Finding the biaxial strain in the (0001) plane that gives AlCuO2 (R-3m) a target mean nearest-neighbour distance

The target is a mean nearest-neighbour distance of 1.8517 Å (within 0.0005 Å) for AlCuO2 (R-3m). Calculations with rigid-ion Morse in LAMMPS locate the required biaxial strain in the (0001) plane. Runs are available at -3, -2, -1 and 0 % and at no intermediate values.

At -1 %, the initial calculation yields 1.8552 Å. Physical reasoning sets the next step: stretching a crystal usually moves its atoms apart. As the value is too high, the search continues at -2 % and obtains 1.8518 Å. This value is within the tolerance, and the search stops here after two runs.